Finding the pressure that gives BaS (rock salt) the wanted electronic permittivity

The task is to find out at which pressure the electronic permittivity of BaS (rock salt) equals 5.06, within 0.01, using calculations with PBEsol in VASP. Only the settings 0, 0.5, 1 and 1.5 GPa can be used for the runs, so we have to pick from this list.

The calculation at 0 GPa comes first and gives 5.00.
Here is what we know so far: the first run used the end of the range, and its value is too low. The remaining settings all lie on one side of it. Trying 0.5 GPa next, we get 5.03.
Following a straight line through the last two runs, the target should be at about 1.00 GPa. So we try 1 GPa, the nearest available setting, and get 5.06.
That is close enough to the target of 5.06, so the search stops here after three runs.